### Which of the sheets that contain oxygen meets a set minimum direct gap

Among 10 sheets that contain oxygen, we look for a minimum direct gap of 2.353 eV within 0.060 eV. Candidates are run one after another with LDA in SIESTA 5.4.2. For each candidate, the mean nearest-neighbour distance from earlier calculations is as follows.

| candidate | form | mean nearest-neighbour distance (Å) |
|---|---|---|
| CdSnO2 | single layer | 2.1805 |
| LiClO4 | single layer | 1.5494 |
| LiBrO4 | single layer | 1.7035 |
| LiIO4 | single layer | 1.8539 |
| AgBiCl2O | single layer | 2.4088 |
| PtO2 | single layer | 2.0157 |
| MgPbO2 | 2 layers | 2.0857 |
| In2BrClO2 | 2 layers | 2.2890 |
| SnPb2O3 | single layer | 2.2385 |
| ZnSn3O4 | 2 layers | 2.0982 |

For sheets that contain oxygen, earlier results mostly pair a larger mean nearest-neighbour distance with a smaller minimum direct gap. Candidates are picked with this in mind.

1. The first candidate is In2BrClO2, with a minimum direct gap of 2.154 eV.
2. The value lies below the target. Next is SnPb2O3, whose mean nearest-neighbour distance of 2.2385 Å is smaller, and it gives 2.354 eV.

This crystal is the one sought, so the search ends after two runs.